We searched for the pressure that brings the density of CoNi2RuSi8 (R-3m) to 5.50 g/cm³ within 0.02 g/cm³, calculating each setting with PBEsol in the unnamed plane-wave code. Calculations are available only at 0, 3, 6, 9 and 12 GPa, so the answer is limited to these settings.

At 0 GPa, the starting point, the result is 5.24 g/cm³. It is known that pressure raises the density. As the value so far is too low, the search turned to 6 GPa, where the result was 5.41 g/cm³. By a linear estimate from the last two results the target lies near 9.2 GPa, so the next run was at 9 GPa, the closest available, giving 5.49 g/cm³. The target, 5.50 g/cm³, is thus reached within the tolerance after three runs, and the search ends.